Progress on finding the biaxial strain in its plane that gives HfSn2Te3SeS2 (single layer) the wanted film height

The question for this part of the work was at what biaxial strain in its plane the film height of HfSn2Te3SeS2 (single layer) comes to 3.61 Å, within 0.01 Å. We answered it with PBE calculations in the unnamed plane-wave code. The calculations could only be carried out at -1, -0.5, 0, +0.5 and +1 %, so the answer has to be read from these settings.

We began at +1 % and obtained 3.52 Å. After the first run, made at an extreme of the range, came out too low, the direction of the search was fixed, and the following run at +0.5 % produced 3.55 Å. A linear estimate from the latest two points places the target at roughly −0.50 %, and the run at the nearest setting, −0.5 %, returned 3.59 Å. The last two runs, joined by a straight line, point to about −1.00 %. At −1 %, the nearest setting we could use, the calculation gave 3.61 Å. The result matches the target of 3.61 Å within the tolerance, and with four runs made the search was finished.